The search concerns HfTi2NbO8 (Cmm2): which strain along [100] under uniaxial stress gives a mean nearest-neighbour distance of 1.980 Å, within 0.001 Å? It is carried out with PBEsol in VASP 6.6.1. Runs are restricted to the settings -2, -1, 0, +1 and +2 %.

At 0 %, the first result is 1.978 Å. The value so far is too low. Since stretching a crystal usually moves its atoms apart, +1 % was run next. It gave 1.980 Å. With this, the target of 1.980 Å is matched within the tolerance. The search ends here.